Target: a band gap of 2.738 eV, within 0.090 eV. Candidates: 9 crystals of three elements. Method: evGW0@r2SCAN in VASP, one candidate per run. The crystal structures had been relaxed with r2SCAN before these calculations. Candidates and their known mean atomic masses:

```
candidate     structure  mean atomic mass (u)
SrTiO3              R3c                  36.7
MgWN2          P6_3/mmc                  59.0
TiPtGe     half-Heusler                 105.2
MgTiN2             P3m1                  25.0
ZnCd3Se4           P3m1                  89.8
ZnCd3S4            P3m1                  66.4
WTeO6               R-3                  50.9
PtSnSe4            Imma                 104.9
ZnCd3Te4           P3m1                 114.1
```

Among crystals of three elements, a higher mean atomic mass has mostly been found together with a smaller band gap in earlier results. This trend is used to select candidates.

The search starts with ZnCd3S4, which gives 2.436 eV. The result falls short of the target. The next candidate has a lower mean atomic mass: MgWN2 (59.0 u), which gives 1.709 eV. The result for MgWN2 does not follow the trend in mean atomic mass. The search is continued with this in mind. Since the value is below the target, MgTiN2 is chosen next for its lower mean atomic mass of 25.0 u. It yields 2.762 eV. The result matches the target, which identifies this crystal as the one sought and ends the search.